The lattice parameter a of KF (rock salt) is to be brought to 5.4793 Å, within 0.0100 Å, by choosing the share of F replaced by H. Each run is a PBEsol calculation in Quantum ESPRESSO 7.5. The runs are restricted to 0, 25, 50, 75 and 100 %, and no other settings are available.

We start at 100 % and obtain 5.5743 Å. The first run, at the outermost setting, gave a value that is too high. With that, the search can only move in one direction. Next comes 50 %, with a result of 5.3964 Å. Linearly, the target would lie at about 73 %. The closest setting available is 75 %. It gives 5.4737 Å. That lies within the tolerance, and the search is complete after three runs.